# Which share of Sb replaced by Ge gives Al2GaInSb4 (P-4m2) the wanted lattice parameter a

Goal: a lattice parameter a of 4.380 Å for Al2GaInSb4 (P-4m2), within 0.002 Å, by choice of share of Sb replaced by Ge. The runs are done with MACE-MPA-0+D3(BJ) in MACE. The choice of settings is limited to 0, 3.12, 6.25 and 12.5 %.

At 3.12 %, the first calculation yields 4.391 Å. The result exceeds the target. A second run at 12.5 % is needed to see the trend, and it yields 4.364 Å.

A straight line through the last two runs reaches the target at about 6.9 %. The nearest available setting is 6.25 %, which gives 4.381 Å. This meets the target of 4.380 Å within the tolerance, and the search stops.